Finding a given maximum zone-centre phonon frequency without LO shift among crystals of space group R-3m

Which of 9 crystals of space group R-3m has a maximum zone-centre phonon frequency without LO shift of 684.76 cm⁻¹, within 20.00 cm⁻¹? I calculated the maximum zone-centre phonon frequency without LO shift for one candidate at a time, using MACE-MPA-0 in MACE.

Below is the bulk modulus of each candidate, taken from earlier calculations.

```
candidate  bulk modulus (GPa)
LuYHg6                     57
Pb5Te4Se                   39
YSc2Al2N5                 203
ZrCrN2                    222
SrMgS2                     57
Hf3Nb2C5                  295
Cd2AsI                     38
Pb2SeS                     46
TaVGe2                    135
```

Among crystals of space group R-3m, a higher bulk modulus has mostly gone with a higher maximum zone-centre phonon frequency without LO shift in earlier results. That guided the choice here.

1. TaVGe2 comes first. The calculation gives 248.26 cm⁻¹.
2. Below the target. Hf3Nb2C5 has a higher bulk modulus, 295 GPa, and gives 686.78 cm⁻¹.

This crystal is the one being sought, so the search ends after two runs.